Ta5NbN3 (Cm): solving for the share of N replaced by C at a wanted mean nearest-neighbour distance

The aim is the share of N replaced by C at which Ta5NbN3 (Cm) has a mean nearest-neighbour distance of 2.170 Å (tolerance 0.001 Å). Runs were done with PBE in the unnamed code. The setting can only take the values 0, 33.3, 66.7 and 100 %.

A first run at 0 % yields 2.157 Å.

Too low at the extreme setting means the remaining settings are all on one side. The next run uses 33.3 % and returns 2.170 Å. That is within the tolerance of the target, so the search stops here after two runs.